From 8 crystals that contain tin, a crystal with a band gap of 1.839 eV, within 0.100 eV, was sought. Each candidate was calculated individually with PBEsol in ABINIT 10.8.3.

The formation energy of each candidate, known from earlier calculations, is listed below.

| candidate | formation energy (eV/atom) |
|---|---|
| PtSi2SnC2 (P3m1) | -0.06 |
| BaZr2SnO6 (Amm2) | -2.92 |
| Sn2Pb6Te5Se3 (Amm2) | -0.40 |
| ZnSn4Te4Se (R3m) | -0.28 |
| ZnBeSn2As4 (I-4) | -0.15 |
| SnSe2O6 (P2_1/c) | -1.09 |
| MnAg2Sn (Heusler) | 0.17 |
| Ti6ZnSn (P-6m2) | -0.23 |

Among crystals that contain tin, earlier results showed that the band gap was mostly smaller where the formation energy was higher, and candidates were chosen accordingly. Starting with Ti6ZnSn, we obtained 0.000 eV. As the last result was too low, the search moved to a lower formation energy and took SnSe2O6 (-1.09 eV/atom), giving 3.238 eV. A straight line through the last two results placed the target at a formation energy of about -0.72 eV/atom. Of the remaining candidates, Sn2Pb6Te5Se3 came closest (-0.40 eV/atom) and gave 0.000 eV. The search ended without a match. From the results obtained and the rule that guided the search, the formation energy of the wanted crystal was expected to lie between -1.09 eV/atom and -0.40 eV/atom, but none of the untried candidates fell in that range. The closest result was that of SnSe2O6, at 3.238 eV.